### Tuning the lattice parameter a of Cd2TeSe (P3m1) through the pressure

Calculations with PET-OMAD-S in UPET 0.3.1 locate the pressure at which the lattice parameter a of Cd2TeSe (P3m1) comes to 4.4354 Å, accepting a deviation of 0.0100 Å. We compute this quantity only at 0, 2, 4 and 8 GPa.

At 8 GPa, the calculation yields 4.2423 Å. Because pressure usually shortens the lattice parameters and the present value is too low, we choose 2 GPa as the next setting. It gives 4.3789 Å. The straight line through the two most recent points crosses the target at roughly -0.5 GPa. Running at 0 GPa, as close as the settings allow, gives 4.4413 Å. This run satisfies the tolerance and completes the search.